The aim is to find the strain along [0001] under uniaxial stress that brings the band gap of Mg2ZnO3 (P-3m1) to 2.85 eV with a tolerance of 0.01 eV. Calculations are carried out at the PBE level in Elk 10.4.9. No settings other than -1, 0, +1 and +2 % were included in the calculations.

An initial run at +2 % yields 2.78 eV.

With the extreme setting yielding an insufficient value in the first run, the remaining candidates all lie on a single side. The subsequent calculation at +1 % returns 2.85 eV. Agreement with 2.85 eV is thus achieved within the tolerance, concluding the search after two runs.